Volume per atom of Mo (bcc) as a function of share of Mo replaced by In

PBE calculations in VASP locate the share of Mo replaced by In that gives Mo (bcc) a volume per atom of 16.66 Å³, within 0.50 Å³. The available runs cover 0, 25, 50, 75 and 100 % and no settings in between.

We start at 100 % and obtain 27.77 Å³. The search opens at the extreme end of the range, and the result there is too high. That leaves settings on one side only. We run 75 % next and obtain 21.66 Å³. A linear estimate from the last two results points to roughly 55 %, so the next run goes to 50 %, the closest available setting, and returns 18.22 Å³. The direction is right and the step too small. A run further on, at 0 %, yields 15.82 Å³. The linear estimate from the last two runs puts the target near 18 %. We run the closest setting, 25 %, and get 16.95 Å³. The target is met at 25 %, where the value is 16.95 Å³. The search uses five runs.